Among 10 crystals that contain silver, we search for one with a density of 11.19 g/cm³ within 0.20 g/cm³. Candidates are computed one by one using LDA in SIESTA 5.4.2.

Below, the candidates are listed with their known mean atomic mass.

```
candidate	structure	mean atomic mass (u)
TiAg	P-3m1	77.9
LiNb2AgO6	R3	39.7
AlCu2Ag	P-3m1	65.5
AlAgO2	P6_3/mmc	41.7
Ni4CuAgSb2	P4/mmm	81.2
ZrTiAg	P4/nmm	82.3
InAg6Au	P4/mmm	119.9
CuAg2PS4	I-4	54.8
AgSbSe2	P4/mmm	96.9
Ag3Pd3Sn2	Pm	110.0
```

For crystals that contain silver, earlier results show that a higher mean atomic mass mostly goes with a higher density. This trend guides the choice of the next candidate. The first candidate, Ni4CuAgSb2, gives a density of 10.09 g/cm³. Since the value is too low, ZrTiAg is tried next, having a higher mean atomic mass of 82.3 u. It yields 7.62 g/cm³. The result for ZrTiAg moved away from the target, against the rule of thumb, so mean atomic mass is not the only factor. The search continues. Next is InAg6Au, whose mean atomic mass of 119.9 u is higher. Its result is 11.82 g/cm³. Next comes Ag3Pd3Sn2, whose mean atomic mass of 110.0 u is closest to the linear estimate of 114.3 u. Its result is 11.19 g/cm³. With this, the crystal sought is found after four runs.